The question addressed is which of 12 crystals that contain phosphorus reaches an elastic constant C13 of 49.96 GPa, within 2.00 GPa. The elastic constant C13 is obtained candidate by candidate from PBEsol calculations in VASP.

The candidates and their volume per atom, as known from earlier calculations, are given in the table below.

| candidate | structure | volume per atom (Å³) |
|---|---|---|
| KZrPBr2 | P-6m2 | 30.84 |
| GaP | R-3m | 20.16 |
| In2BAsP2 | I-4m2 | 20.83 |
| HgP2 | P4_32_12 | 22.64 |
| Ca4P2O | I4/mmm | 21.18 |
| Al5GaP2N4 | P31m | 13.43 |
| AgBiPI | R3m | 25.71 |
| In4AsP3 | P-4m2 | 26.08 |
| Hf2PC | P-3m1 | 14.77 |
| SrPd2P2 | I4/mmm | 17.16 |
| Al2GaAsP2 | I-4m2 | 21.14 |
| Al3Ga2As3P2 | R3m | 21.80 |

In earlier results for crystals that contain phosphorus, the crystals with a larger volume per atom mostly have a lower elastic constant C13. The search makes use of this.

Starting with In2BAsP2, one obtains an elastic constant C13 of 61.56 GPa. The value is above the target. A larger volume per atom is therefore sought, and HgP2 (22.64 Å³) is calculated next, giving 50.26 GPa. Accordingly, this is the crystal sought, and the search is concluded.